## Which strain along [100] under uniaxial stress brings the mean nearest-neighbour distance of AlGaAsP (Cm) to a set value?

At which strain along [100] under uniaxial stress does the mean nearest-neighbour distance of AlGaAsP (Cm) reach 2.395 Å, within 0.001 Å? You answer this with PBEsol calculations in the unnamed plane-wave code. Only the settings -1.5, 0, +1.5 and +3 % are available for runs.

Run one uses 0 % and returns 2.384 Å. The current value is too low. From physics we know that stretching a crystal usually moves its atoms apart, so +3 % is the sensible next choice. It yields 2.395 Å. This lies within the tolerance, so the search stops.